Goal: a minimum direct gap of 0.923 eV for GaIn3N4 (P3m1), within 0.009 eV, by choice of strain along [0001] under uniaxial stress. The runs are done with HSE06 in VASP. The geometries used here come from earlier relaxations with PBE. Only the settings -1.6, -0.8, 0, +0.8 and +1.6 % are available for runs.

At 0 %, the first calculation yields 0.848 eV.

The result falls short of the target. A second run at -0.8 % is needed to see the trend, and it yields 0.890 eV.

A straight line through the last two runs reaches the target at about -1.43 %. The nearest available setting is -1.6 %, which gives 0.929 eV.

This meets the target of 0.923 eV within the tolerance, and the search stops.